Search among crystals that contain gallium for a crystal with a specified band gap

We searched 13 crystals that contain gallium for a crystal whose band gap equals 2.196 eV to within 0.090 eV, calculating one candidate at a time with PBE in VASP 6.6.1. For each candidate, the volume per atom was already available from earlier calculations and is listed here.

| candidate | structure | volume per atom (Å³) |
|---|---|---|
| GaInAg2Te4 | Ama2 | 33.65 |
| GaPb4 | I4/mmm | 29.56 |
| Ga2In2SbAs2P | C2 | 27.21 |
| AlGaSbP | Pmm2 | 25.19 |
| Ga4Sb2AsP | P-4m2 | 26.00 |
| AlGa2In2Sb5 | Cm | 32.51 |
| YGa3N4 | Pc | 13.16 |
| Al3Ga2Sb2As2P | Cm | 25.48 |
| ScAl3Ga2B2N8 | Cm | 9.98 |
| AlGa2AsPN | C222_1 | 17.68 |
| VGaCu4Se8 | C2 | 23.06 |
| Ga2PCl | Pmn2_1 | 21.14 |
| Ga4Bi3Sb | I4mm | 27.11 |

Among crystals that contain gallium, earlier results showed that the band gap was mostly smaller where the volume per atom was larger, and candidates were chosen accordingly. For GaInAg2Te4, the first crystal calculated, the result was 0.000 eV. The next candidate, AlGa2AsPN, was chosen for its smaller volume per atom of 17.68 Å³, because the previous value was too low. It gave 0.698 eV. The value was below the target. A crystal with a smaller volume per atom, ScAl3Ga2B2N8 at 9.98 Å³, was calculated next and yielded 3.099 eV. A straight line through the last two results placed the target at a volume per atom of about 12.88 Å³. Of the remaining candidates, YGa3N4 came closest (13.16 Å³) and gave 1.720 eV. No further candidate was calculated. Taken together, the results and the search rule indicated volume per atom between 9.98 Å³ and 13.16 Å³ for the wanted crystal, yet no untried candidate had a value there. Of all the results, that of YGa3N4 came closest, with 1.720 eV.